### Search among crystals that contain nitrogen for a target volume per atom

Of 12 crystals that contain nitrogen, which reaches a volume per atom of 17.45 Å³, within 0.50 Å³? Calculations with rVV10 in the unnamed code answer this, one candidate at a time. The candidates and their known mean atomic mass are as follows.

\begin{tabular}{lr}
\hline
candidate & mean atomic mass (u) \\
\hline
Te2H3C4NO (P-1) & 31 \\
H4C8N (P-1) & 9 \\
H2C5S2BrN2 (P2\_1/c) & 20 \\
H3C4S2NO (P-1) & 13 \\
ZnGe4PbN2 (P-6m2) & 74 \\
Al3BSb2N2 (Pm) & 45 \\
Fe2As2Br3N3 (P1) & 54 \\
H3Se2C4NO (P-1) & 22 \\
BaPbNCl (Pmm2) & 98 \\
Ti4ZnPbN2 (P-6m2) & 62 \\
ZnSi4PbN2 (P-6m2) & 52 \\
BN (P6\_3/mmc) & 12 \\
\hline
\end{tabular}

Earlier results for crystals that contain nitrogen show that a higher mean atomic mass mostly goes with a larger volume per atom. This guides the choice of candidates.

1. For Fe2As2Br3N3, the first candidate, the volume per atom is 22.16 Å³.
2. The value lies above the target, so Te2H3C4NO is chosen for its lower mean atomic mass, 31 u. It yields 14.60 Å³.
3. Following a linear estimate, the target should lie at a mean atomic mass of about 40 u. No remaining crystal is closer to this than Al3BSb2N2, at 45 u. Its result is 17.43 Å³.

This is within the tolerance, and the search stops at this crystal after three runs.